Calculations with PBEsol in GPAW 26.7.0, made for one candidate at a time, are used to identify which of 14 crystals of three elements has an elastic constant C13 of 134 GPa, within 5 GPa.

The following table lists the volume per atom of each candidate, known from earlier calculations.

| candidate | structure | volume per atom (Å³) |
|---|---|---|
| WTeO6 | P4mm | 13.544 |
| Al4SbAs3 | P3m1 | 24.412 |
| WSiC2 | P3m1 | 11.545 |
| Nb2RuMo | P4/mmm | 15.842 |
| AlGa2Bi3 | I-4m2 | 31.761 |
| YAlN2 | R-3m | 11.273 |
| ZrVC2 | P4/mmm | 10.833 |
| Hg3TeS2 | I-4m2 | 28.412 |
| Ti2CO | R-3m | 9.814 |
| Al2InAs3 | I-4m2 | 24.531 |
| ZrHf3N4 | P-6m2 | 11.524 |
| Al2SbAs | P3m1 | 25.924 |
| Al4As3P | P3m1 | 22.326 |
| Al2SbAs | P-4m2 | 25.921 |

For crystals of three elements, earlier results indicate that the elastic constant C13 is mostly lower where the volume per atom is larger. This trend guides the choice.

First in line is Al2SbAs (P3m1). Its calculated elastic constant C13 is 31 GPa.

This is too low, so a crystal with a smaller volume per atom comes next: Ti2CO, whose volume per atom is 9.814 Å³. It gives 149 GPa.

Joining the last two results by a straight line gives a volume per atom of roughly 11.862 Å³ for the target. With a volume per atom of 11.545 Å³, WSiC2 is the closest of those left, and its result is 132 GPa.

The result matches the target of 134 GPa within the tolerance, so this is the crystal that was looked for.